**Finding the pressure that gives SiO2 (P3_221) a chosen minimum direct gap**

This record follows a search for the pressure that brings the minimum direct gap of SiO2 (P3_221) to 9.27 eV, within 0.01 eV. All runs used G0W0@PBE in VASP. Before these calculations, all structures had been relaxed with PBEsol. Results can be looked up for the settings 0, 1.5, 3 and 6 GPa, but not for any intermediate setting.

Starting at 0 GPa, we obtain 9.19 eV. The first run was made at an extreme setting, and the result was below the target. Only one side of the range is left to try. With 3 GPa the value is 9.32 eV. Drawing a straight line through the last two results, we expect the target at about 1.8 GPa. The run at 1.5 GPa, the nearest setting we can use, gives 9.27 eV. Since this is within the tolerance, the search is complete.

The table below lists every run described above, in the order in which it was made.

```
pressure (GPa)	minimum direct gap (eV)
0	9.19
3	9.32
1.5	9.27
```